## Share of Al replaced by Ti needed to reach a target maximum zone-centre vibration frequency in AlN (rock salt)

Using PET-OMAD-S in UPET 0.3.1, we determine at which share of Al replaced by Ti the maximum zone-centre vibration frequency of AlN (rock salt) comes to 619.48 cm⁻¹, within 3.00 cm⁻¹. Calculations are available only at the following settings: 0, 25, 50, 75 and 100 %.

Run one is made at 75 %. It gives 609.94 cm⁻¹. Since the result is too low and a single run gives no direction, the next calculation is at 50 %. The result is 626.10 cm⁻¹. For this case no setting is good enough. The target of 619.48 cm⁻¹ lies between the results for 50 % and 75 %, neighbours in the list of settings, and both miss it by more than the tolerance. 50 % comes closest, at 626.10 cm⁻¹, and a straight line through the two results meets the target at about 60 %.